**Which biaxial strain in the (001) plane gives GaInAs2 (P-4m2) the mean nearest-neighbour distance we want**

Goal: find the biaxial strain in the (001) plane at which the mean nearest-neighbour distance of GaInAs2 (P-4m2) is 2.5168 Å, give or take 0.0010 Å. The calculations are done with PBEsol in VASP 6.6.1. Runs can only be done at the following settings: -1.5, -0.75, 0, +0.75 and +1.5 %.

The first run, at 0 %, gives 2.5137 Å. Given that stretching a crystal usually moves its atoms apart, and with the last value too low, the search moves on to +0.75 %. That run gives 2.5206 Å. No setting hits the target here. 0 % and +0.75 % sit next to each other and their results bracket 2.5168 Å, yet both miss the tolerance. The nearest one is 0 %, at 2.5137 Å, and interpolating linearly between them puts the target at roughly +0.34 %.